# A search for a target volume per atom of NbC (WC type) by adjusting the strain along [0001] under uniaxial stress

Calculations with SevenNet-0 in SevenNet 0.13.0 are used to find the strain along [0001] under uniaxial stress at which NbC (WC type) has a volume per atom of 11.902 Å³, to within 0.005 Å³. At settings other than -1.6, -0.8, 0, +0.8 and +1.6 %, no runs could be done.

Starting at +0.8 % gives a value of 11.924 Å³. Up to this point the value was too high. It is known that stretching a crystal usually gives it more volume, so the search moved to -0.8 % and obtained 11.874 Å³. A linear estimate based on the last two runs points to about +0.10 %. We therefore run at 0 %, the closest available setting, and obtain 11.899 Å³. The difference from the target is within the tolerance, and the search was complete after three runs.